Finding the share of Cd replaced by Mg at which the effective electron mass of Cd4Te2SeS (Pmm2) is 0.294 mₑ, within 0.008 mₑ, took several LAK calculations in VASP 6.6.1, which I describe below. Before these calculations, the structures were relaxed with PBEsol. I should add that I can only run the calculations at 0, 25, 50, 75 and 100 % and at nothing in between.

My starting point was 75 %, and the result there was 0.251 mₑ.

It was too low, and without a second point I had no idea which way to go, so I ran 100 % as well, giving 0.294 mₑ.

Since this lies within the tolerance, the search was complete after two runs.